Aim: find the pressure at which ZnAu (CsCl type) has a mean nearest-neighbour distance of 2.700 Å, within 0.006 Å. Method: PBEsol, run in GPAW 26.7.0. Calculations are limited to 0, 5, 10 and 15 GPa.

A first run is made at 0 GPa. It gives 2.714 Å. So far the result is too high. It is known that pressure usually brings the atoms closer together. The search therefore moves to 5 GPa, which gives 2.685 Å. No available setting reaches 2.700 Å within the tolerance. The target sits between the neighbouring settings 0 GPa and 5 GPa, and a straight line between their results meets it at about 2.4 GPa. The nearer of the two is 0 GPa, which gives 2.714 Å.